One candidate at a time, LDA calculations in GPAW give the band gap of 11 crystals that contain aluminium, until one reaches 0.59 eV within 0.10 eV. The table below collects the mean nearest-neighbour distance of all candidates, as obtained in earlier calculations.

| candidate | mean nearest-neighbour distance (Å) |
|---|---|
| Al5Ga2In3As10 (Pm) | 2.46 |
| Al2S3 (I4_1md) | 2.22 |
| YScAl2O6 (P4/mmm) | 1.95 |
| Al3GaAs2P2 (Pm) | 2.37 |
| TiAlCN (P4/mmm) | 2.08 |
| AlCuTe2 (I-42d) | 2.54 |
| AlGa2InSb4 (Cm) | 2.64 |
| Al2NiPt (P4/mmm) | 2.56 |
| AlInO3 (R32) | 1.96 |
| YAlNi (P-62m) | 2.63 |
| Al2GaInP4 (P-42m) | 2.38 |

Among crystals that contain aluminium, a larger mean nearest-neighbour distance mostly goes with a smaller band gap, according to earlier results. This guides the choice of candidates.

The first run, for Al2GaInP4, yields a band gap of 1.45 eV. Since the value is above the target, a crystal with a larger mean nearest-neighbour distance is chosen next. This is Al2NiPt, at 2.56 Å, and it gives 0.00 eV. A straight line through the last two results puts the target at a mean nearest-neighbour distance of about 2.49 Å. Of the remaining candidates, Al5Ga2In3As10 comes nearest, at 2.46 Å, and gives 0.61 eV. That is within the tolerance, which ends the search with this crystal.